For Zr (hcp), a shortest interatomic distance of 3.151 Å is targeted, with a tolerance of 0.002 Å. The uniaxial strain along x is varied, and each setting is calculated with r2SCAN in the unnamed plane-wave code. The available runs cover the settings -3, -2.5, -2, -1.5, -1, -0.5 and 0 %. No other setting can be run.

The first run, at -2.5 %, gives 3.156 Å.

It is known that stretching a crystal usually moves its atoms apart. With the current value too high, this fixes the side on which the next setting lies. The run at -3 % gave 3.147 Å.

The search ends without a setting that meets the target. The results for the neighbouring settings -3 % and -2.5 % enclose the target of 3.151 Å. Both lie outside the tolerance. The better of the two is -3 %, which gives 3.147 Å. Interpolating linearly between them gives about -2.78 % for the target.